**Solution: tuning the in-plane stress of AlGaSbAs (P3m1) through the biaxial strain in the (0001) plane**

Problem: at which biaxial strain in the (0001) plane does the in-plane stress of AlGaSbAs (P3m1) reach 1.46 GPa, within 0.30 GPa? I answer this with PBE+D3(BJ) calculations in VASP. Runs are only possible at -2, -1, +1 and +2 %.

The first run, at +2 %, gives 2.60 GPa. So far the value is too high. From physics, more stretching needs more tensile stress. I therefore continue with -1 %, and the result is -1.46 GPa.

The straight line through the last two runs crosses the target at about +1.2 %. I therefore calculate at +1 %, the nearest setting, which yields 1.35 GPa. I am now within the tolerance of the target and stop after three runs.